We want to find the biaxial strain in the (111) plane at which Nb3Sb (Pm-3n) has a strain normal to the plane of 2.021 %, give or take 0.200 %. To get there, we run PET-OMat-S in UPET 0.3.1. The runs are limited to -2, -1, +1 and +2 %, with nothing in between.

At -1 %, the result is 1.099 %. The value so far is too low, and we know that a crystal that is stretched in a plane usually gets thinner across it. That points us to -2 %, which gives 2.149 %. That's within the tolerance of the target, so we can stop here. Between the runs, exactly 2.021 % would fall at approximately -1.88 %, by interpolation.